**The lattice parameter a of SrZn2P2 (P-3m1) as a function of pressure**

For SrZn2P2 (P-3m1) I wanted the pressure at which the lattice parameter a reaches 3.954 Å, within 0.010 Å. I searched for it with vdW-DF-C09 calculations in SIESTA 5.4.2. The available settings are 0, 3, 6 and 12 GPa. No runs are possible between or beyond these values.

At 6 GPa, the first run gave 3.981 Å.

At this point the result was too high. It is known that pressure usually shortens the lattice parameters, and that told me which side to search on. The next setting was 12 GPa, with a result of 3.910 Å. This search ended without a match. 6 GPa and 12 GPa are next to each other among the available settings, and their results enclose 3.954 Å, yet both fall outside the tolerance. I record 6 GPa as the closest, with 3.981 Å. Interpolating linearly between them puts the target at about 8.3 GPa.